Task: find the pressure at which the lattice parameter c of Ti2AlCu (Cmmm) reaches 2.7781 Å, within 0.0020 Å. Each run calculates the lattice parameter c with MACE-MPA-0 in MACE. Each run must use one of the following settings: 0, 2, 4 and 6 GPa.

Run 1 at 0 GPa: 2.8219 Å. The value is too high, and pressure usually shortens the lattice parameters. The next setting is therefore 4 GPa, with a result of 2.7918 Å. Drawing a straight line through the last two runs puts the target at about 5.8 GPa. The run at 6 GPa, nearest to it, gives 2.7782 Å. This meets the target 2.7781 Å within the tolerance. The search ends here, after three runs.